## Which biaxial strain in the (001) plane brings HfN (rock salt) to the wanted strain normal to the plane

I searched for the biaxial strain in the (001) plane at which the strain normal to the plane of HfN (rock salt) is 0.5 %, give or take 0.1 %, using SCAN in VASP. For the setting itself, the options are limited to -3, -1.5, +1.5 and +3 %.

The run at +1.5 % came first, with -0.7 %. With the current value too low, and given that a crystal that is stretched in a plane usually gets thinner across it, the sensible next step was -3 %. It produced 1.1 %. A straight line through the last two runs reaches the target at about -1.5 %. The nearest setting available is -1.5 %, which gave 0.5 %. That was close enough, so the search ended after three runs.